# Change in volume per atom of SiC (zinc blende) as a function of pressure

Calculations with PW91 in VASP were used to determine the pressure at which the change in volume per atom of SiC (zinc blende) reaches −3.150 %, within 0.200 %. No settings other than 2.5, 5, 7.5 and 10 GPa were considered in the calculations.

At 5 GPa, the first run yields −2.225 %.

The result lies above the target. To find the direction, a second run is performed at 2.5 GPa, which yields −1.143 %.

A linear estimate through the last two results gives about 7.1 GPa. The closest available setting, 7.5 GPa, is used next and yields −3.253 %.

This value lies within the tolerance, so the search was concluded after three runs.